This entry records a search for the biaxial strain in the (0001) plane at which SiC (R3m) has a mean nearest-neighbour distance of 1.8936 Å, to within 0.0004 Å. All runs use PBEsol in VASP 6.6.1. It should be recorded that runs were possible at 0, +0.5, +1 and +1.5 % and at no other settings.

A first calculation was made at 0 %. It gave 1.8861 Å. Given that stretching a crystal usually moves its atoms apart, a value that is too low indicates on which side the next setting should lie. Accordingly, +1 % was chosen and gave 1.8935 Å. The result agrees with the target of 1.8936 Å within the tolerance, so no further runs are needed. The search took two runs.